Which pressure brings the volume per atom of TiCu (WC type) to 13.50 Å³, within 0.05 Å³? The answer is sought with PBEsol in VASP. Calculations are available only at the following settings: 0, 2.5, 5, 7.5 and 10 GPa.

The first run, at 0 GPa, gives 13.75 Å³. The value so far is too high. Since pressure lowers the volume per atom, the next run moves to 2.5 GPa, which gives 13.49 Å³. The search is complete, since the result now meets the target of 13.50 Å³ within the tolerance. It used two runs. An interpolation between the runs gives about 2.40 GPa for exactly 13.50 Å³.